Finding the thickness of a film with (11-20) faces that gives Zn4TeSe2S (P3m1) a chosen minimum direct gap

For Zn4TeSe2S (P3m1), we look for the thickness of a film with (11-20) faces at which the minimum direct gap comes to 2.00 eV, within 0.06 eV. Each run is a calculation with PBEsol in Quantum ESPRESSO. Calculations are available only at the following settings: 4, 6, 8 and 10 Å.

The first run, at 10 Å, gives 1.67 eV. Since the first run already sat at one end of the range of settings and its value was too low, the remaining candidates all lie on one side of it. Of these, 6 Å comes next, and it gives 2.21 eV. The target lies between the results at 6 Å and 10 Å, so the next run is at 8 Å, between the two. It gives 1.99 eV. With this, the target of 2.00 eV is met within the tolerance, and the search is complete.